# Screening crystals of four elements by band gap

The question is which of the 11 crystals of four elements reaches a band gap of 3.743 eV within 0.200 eV. Each candidate gets its own calculation with LAK in VASP 6.6.1.

The candidates and their mean nearest-neighbour distances from earlier calculations are listed in the table.

```
candidate             mean nearest-neighbour distance (Å)
Cs2Cd2Br5Cl (I4/mmm)                                 2.98
Li2HClO (Pnma)                                       1.63
BaSrRu2O6 (P4/mmm)                                   2.17
ZrTiSiGe (Pm)                                        2.61
Sr2GaBiO6 (Fm-3m)                                    2.17
Ca2LaPC (P4mm)                                       2.49
CoPtRuSi6 (Imm2)                                     2.33
HfTa2SiC4 (P3m1)                                     2.02
Zr2SiGeO8 (Imm2)                                     1.86
WMoSi2Ge2 (Cmmm)                                     2.63
Y2AsPO8 (I-4m2)                                      1.74
```

Earlier results on crystals of four elements give a trend. Where the mean nearest-neighbour distance is larger, the band gap is mostly smaller. The choice of candidate follows it.

The search starts with BaSrRu2O6. The result is 0.000 eV. This is below the target. A candidate with a smaller mean nearest-neighbour distance is needed, and Li2HClO (1.63 Å) is chosen. It gives 5.567 eV. Joining the last two results with a straight line gives a target mean nearest-neighbour distance of about 1.81 Å. Next is Zr2SiGeO8, the closest left at 1.86 Å. It gives 3.124 eV. The linear estimate from the last two results is a mean nearest-neighbour distance of about 1.80 Å. Among the remaining candidates, Y2AsPO8 is nearest, with 1.74 Å. The result is 5.210 eV. The expected range for the mean nearest-neighbour distance is 1.74 Å to 1.86 Å. It follows from the results so far and the rule that guided the search. No untried candidate lies inside it. The closest result was Zr2SiGeO8's, at 3.124 eV. The search ends here.